**Biaxial strain in the (110) plane needed for a given band gap in Cd2TeS (P-4m2)**

At what biaxial strain in the (110) plane does the band gap of Cd2TeS (P-4m2) come to 0.42 eV, within a tolerance of 0.01 eV? Calculations with PBE in VASP are used to find out. Calculations for this entry are available only at 0, +0.5, +1 and +1.5 %.

At 0 %, the starting point, the calculation yields 0.45 eV. Too high at the extreme setting, so the next run moves inward. At +1 % the result is 0.39 eV. A linear estimate from the last two results puts the target near +0.50 %, so the next run is at +0.5 %, the closest setting available, and gives 0.42 eV. With this the result falls inside the tolerance, so no further runs are needed.

The runs described above are listed in the table below in the order in which they were made.

| strain (%) | band gap (eV) |
|---|---|
| 0 | 0.45 |
| 1 | 0.39 |
| 0.5 | 0.42 |